# Mean nearest-neighbour distance of Fe8Co7Ni (P4/mmm) and the pressure required for a given value

The mean nearest-neighbour distance of Fe8Co7Ni (P4/mmm) is to be brought to 2.4586 Å, within 0.0020 Å, by adjusting the pressure. Each run is a MACE-MPA-0 calculation in MACE. Results can be obtained at 0, 3, 6 and 9 GPa and at no other setting.

The initial run is made at 0 GPa and gives 2.4700 Å. It is known that pressure usually brings the atoms closer together. With the current value too high, the appropriate next setting is therefore 3 GPa, giving 2.4581 Å. That result lies within the tolerance, and the search is complete.